For 8 crystals that contain titanium, the question is which one has a formation energy of −2.468 eV/atom, give or take 0.090 eV/atom. The formation energy of each candidate is calculated in turn with MACE-MPA-0 in MACE.

Listed below is the mean nearest-neighbour distance of the candidates, as found in earlier calculations.

\begin{tabular}{lrr}
\hline
candidate & structure & mean nearest-neighbour distance (Å) \\
\hline
TiAl2PbO6 & I-42m & 1.99 \\
ZrTiMoN3 & P3m1 & 2.18 \\
Ti3Ni3SiGe2 & P-6 & 2.43 \\
LiZrTiBiO6 & Cm & 1.96 \\
SrCaTi2O6 & R3 & 1.99 \\
BaTiAl2O6 & R-3 & 1.98 \\
LiTi2BiO6 & P4/mmm & 2.09 \\
Ti2Ru2AsP & P-6 & 2.46 \\
\hline
\end{tabular}

The choice of candidates follows a pattern seen in earlier results for crystals that contain titanium: a larger mean nearest-neighbour distance mostly comes with a higher formation energy.

A first calculation for BaTiAl2O6 yields a formation energy of −3.125 eV/atom.

That is too low, so a crystal with a larger mean nearest-neighbour distance comes next: LiTi2BiO6, with 2.09 Å. It gives −2.486 eV/atom.

That makes it the crystal sought, and the search stops after two runs.